### The change in volume per atom of point defects in crystals that contain arsenic: a search for a set value

We look for a change in volume per atom of 4.758 %, within 0.200 %, among 16 point defects in crystals that contain arsenic. Each candidate is calculated separately. The method is r2SCAN, the program VASP 6.6.1.

We already have the distance to the site's neighbours for all candidates from earlier calculations. They are listed below.

```
candidate     crystal structure                      defect  mean distance to neighbours (Å)
Ca3AsCl3                  Pm-3m   S-doped, cell of 28 atoms                             2.74
Al3BiSbAs                  P3m1  Ga-doped, cell of 24 atoms                             2.60
Al2AsN                     P3m1  Si-doped, cell of 36 atoms                             2.40
GaAlAs2                   P-4m2  Cd-doped, cell of 32 atoms                             2.59
In3As2N                    P3m1   S-doped, cell of 24 atoms                             2.75
Al7As5P2                    R3m  Sn-doped, cell of 42 atoms                             2.63
AlInAsP                    Pmm2  Si-doped, cell of 32 atoms                             2.38
AlGaIn2As4                  R3m                      25% Ge                             2.48
AlInAs2                     R3m                    12.5% Sn                             2.67
SrPdAs                 P6_3/mmc  Cd-doped, cell of 24 atoms                             2.58
Ga4As3N                      Cm                    16.7% Ge                             2.46
Ag3AsS4                   P-43m  Ge-doped, cell of 32 atoms                             2.23
Al2In5Sb2As5                R3m                      25% Si                             2.56
PtAs2                      Pa-3  Pb-doped, cell of 24 atoms                             2.64
Cu3AsS4                   P-43m   P-doped, cell of 32 atoms                             2.24
AlGaAsP                    P3m1  Si-doped, cell of 32 atoms                             2.36
```

Among point defects in crystals that contain arsenic, a larger distance to the site's neighbours mostly goes with a larger change in volume per atom. Earlier results show this. It guides our choice.

We start with Sn-doped Al7As5P2. The result is 1.447 %. The result is too low. A crystal with a larger distance to the site's neighbours should help. We choose S-doped In3As2N, at 2.75 Å, and get 4.825 %. With this crystal the search is complete.